Among 13 crystals of three elements, one is sought whose minimum direct gap equals 0.411 eV within 0.100 eV. The candidates are calculated one after the other with WC in ABINIT 10.8.3.

For each candidate, the formation energy has already been calculated. The values are as follows.

<table>
<tr><th>candidate</th><th>structure</th><th>formation energy (eV/atom)</th></tr>
<tr><td>TiIrAs</td><td>half-Heusler</td><td>−0.832</td></tr>
<tr><td>AlBiO3</td><td>P4mm</td><td>−2.146</td></tr>
<tr><td>LiAlTe2</td><td>P3m1</td><td>−0.593</td></tr>
<tr><td>MgAgF3</td><td>cubic perovskite</td><td>−2.429</td></tr>
<tr><td>TaFeSb</td><td>half-Heusler</td><td>−0.352</td></tr>
<tr><td>Ca2MgO3</td><td>P-3m1</td><td>−2.902</td></tr>
<tr><td>ZrSiC2</td><td>P6_3mc</td><td>0.014</td></tr>
<tr><td>ZrIrAs</td><td>half-Heusler</td><td>−0.926</td></tr>
<tr><td>CdZnS2</td><td>R3m</td><td>−0.698</td></tr>
<tr><td>TiSnO3</td><td>P4mm</td><td>−2.357</td></tr>
<tr><td>CsMgF3</td><td>cubic perovskite</td><td>−3.201</td></tr>
<tr><td>TiSnO3</td><td>cubic perovskite</td><td>−2.286</td></tr>
<tr><td>LiInTe2</td><td>P3m1</td><td>−0.488</td></tr>
</table>

The choice is guided by earlier results for crystals of three elements: where the formation energy is higher, the minimum direct gap mostly takes a smaller value. The search begins with MgAgF3. Its minimum direct gap is calculated to be 2.547 eV. To lower the result, the search moves to a higher formation energy: ZrIrAs, with −0.926 eV/atom, gives 0.363 eV. The result matches the target of 0.411 eV within the tolerance, so this crystal is the one looked for, found after two runs.